At which share of In replaced by Sc does the mean nearest-neighbour distance of In2FeS4 (spinel) come to 2.4136 Å, within 0.0004 Å? This question is addressed by PBE calculations performed with GPAW. The settings considered here are limited to 0, 25, 50, 75 and 100 %.

Starting at 100 %, we obtain 2.4100 Å. With the extreme setting yielding an insufficient value in the first run, the remaining candidates all lie on a single side. The subsequent calculation at 75 % returns 2.4126 Å.

Although the last step approached the target, it fell short, so a run further on, at 50 %, is made. This yields 2.4135 Å. The target is reproduced within the tolerance, and the search terminates at this point.